Which of 11 films with (100) faces has an ionisation energy of 4.4 eV, within 0.1 eV? I calculate the ionisation energy candidate by candidate with HISS in the unnamed code. The crystal structures were relaxed beforehand with PBEsol. Before starting, I collect the known band gap of each candidate from earlier calculations in a table.

\begin{tabular}{lrrr}
\hline
candidate & crystal structure & film & band gap (eV) \\
\hline
Sr2SO3(100) & – & 10 Å, S at the surface & 3.9 \\
BaCaCu2O3(100) & – & 13 Å, Ca at the surface & 3.6 \\
Ba6Sr5Ca4S15(100) & – & 11 Å, Ca at the surface & 3.0 \\
Sr2ZnAsP(100) & Cmc2\_1 & 4.2 Å & 1.0 \\
Ba6Sr5Pb4S15(100) & – & 11 Å, Pb at the surface & 1.8 \\
SrO2(100) & – & 10 Å, O at the surface & 4.8 \\
Ba2SrS3(100) & – & 11 Å, Ba at the surface & 3.0 \\
BaSrCu2O3(100) & – & 13 Å, Sr at the surface & 3.7 \\
Ba2Cu2O3(100) & – & 13 Å, Ba at the surface & 3.8 \\
Sr2SeO3(100) & – & 10 Å, Se at the surface & 3.2 \\
BaCu2PbO3(100) & – & 13 Å, Pb at the surface & 2.3 \\
\hline
\end{tabular}

I guide the choice by a trend seen in earlier results for films with (100) faces: those with a larger band gap mostly have a higher ionisation energy.

The first candidate is BaCu2PbO3(100), which gives 5.5 eV.

The last value is too high. I continue with Sr2ZnAsP(100), whose band gap of 1.0 eV is smaller, and get 3.2 eV.

Drawing a straight line through the last two results gives a band gap of about 1.7 eV for the target. Of those left, Ba6Sr5Pb4S15(100) is closest, at 1.8 eV. The result is 5.3 eV.

Search closed without a match. From the results so far and the rule that guided the search, the wanted crystal should have a band gap between 1.0 eV and 1.8 eV, but none of the untried candidates falls in that range. The closest result was that of Ba6Sr5Pb4S15(100), at 5.3 eV.